The aim is the strain along [001] under uniaxial stress at which LaAlO3 (cubic perovskite) has a band gap of 3.17 eV (tolerance 0.02 eV). Runs were done with revPBE in PySCF. Structures were not relaxed at this level but taken from a PBE relaxation. There are no runs outside 0, +1, +2 and +3 %, so intermediate settings cannot be checked.

At 0 % the result is 3.34 eV.

Too high at the extreme setting means the remaining settings are all on one side. The next run uses +2 % and returns 3.01 eV.

Fitting a line through the last two results puts the target near +1.0 %. I ran the nearest setting, +1 %: 3.17 eV.

This meets the target within the tolerance. Total: three runs.